### Crystals of space group P3m1: screening by minimum direct gap

The aim is to find, among 12 crystals of space group P3m1, one with a minimum direct gap of 2.858 eV (tolerance 0.080 eV). Candidates are calculated one by one using LDA in VASP. Values of volume per atom from earlier calculations are listed for every candidate below.

| candidate | volume per atom (Å³) |
|---|---|
| Sn2Se3S | 23.945 |
| AgSbSe2 | 28.002 |
| Mg3ZnS4 | 21.097 |
| HgPbSe2 | 32.295 |
| Mg3ZnSe4 | 24.459 |
| Mg3ZnO4 | 11.512 |
| Zn5HgS6 | 19.580 |
| MgTiN2 | 10.554 |
| Sn5Se2S8 | 22.393 |
| YScN2 | 14.787 |
| Si7GeC8 | 10.395 |
| Si5Ge | 20.236 |

Among crystals of space group P3m1, a larger volume per atom has mostly gone with a smaller minimum direct gap in earlier results. The search used this as a guide.

Starting with Zn5HgS6, the calculated minimum direct gap is 0.894 eV. With the result too low, the next choice is Si7GeC8, which has a smaller volume per atom (10.395 Å³). The calculation gives 2.841 eV. The result lies within the tolerance, which makes this the crystal being looked for.